A search was made for the biaxial strain in its plane at which the minimum direct gap of BN (single layer) equals 4.48 eV to within 0.01 eV, using PBE as implemented in CP2K 2026.2. Calculations are available only at 0, +0.8, +1.6 and +2.4 %, so the search is confined to these settings.

A first run at 0 % produces 4.67 eV.
With the first run placed at one end of the range of settings and its result too high, the remaining candidates all lay on one side, and the following run, at +0.8 %, gave 4.61 eV.
A straight line through the last two results reaches the target at about +2.53 %. The nearest available setting is +2.4 %, which gives 4.49 eV.
That result falls within the tolerance, which brought the search to an end.